Here the goal is a minimum direct gap of 0.61 eV, to within 0.07 eV, and the candidates are 10 crystals with the spinel structure. Using WC in FLEUR MaX-R8.1, we calculate them one at a time. Before these calculations, the structures had been relaxed with PBE. The table below gives the mean atomic mass, which is known for all candidates:

| candidate | mean atomic mass (u) |
|---|---|
| MgAl2S4 | 29.50 |
| ZnAl2S4 | 35.37 |
| In2CdO4 | 58.01 |
| Al2HgS4 | 54.68 |
| Lu2CdS4 | 84.37 |
| Sc2CdO4 | 38.05 |
| ZnAl2O4 | 26.19 |
| Lu2ZnS4 | 77.65 |
| CdAl2O4 | 32.91 |
| Al2CdS4 | 42.09 |

For crystals with the spinel structure, earlier results show that mean atomic mass and minimum direct gap tend to move in opposite directions: a higher mean atomic mass mostly means a smaller minimum direct gap. We use this to pick the next candidate.

We start with CdAl2O4, which comes out at 2.57 eV. The value lies above the target. A crystal with a higher mean atomic mass should help, so Lu2ZnS4 (77.65 u) is next, giving 0.58 eV. This crystal fits the target of 0.61 eV, and the search ends here.